At which pressure does the band gap of ZrSi2PbO8 (Pmmm) come to 0.469 eV, within 0.020 eV? We run PBE calculations in Quantum ESPRESSO 7.5 to find out. We restrict the search to 0, 2.5, 5, 7.5 and 10 GPa, since the setup allows runs at these settings only.

The first result is 0.373 eV, at 2.5 GPa. This is too low, and one run does not show which way to go, so we make a second run at 5 GPa. It gives 0.458 eV. That meets the tolerance, and the search for 0.469 eV ends here.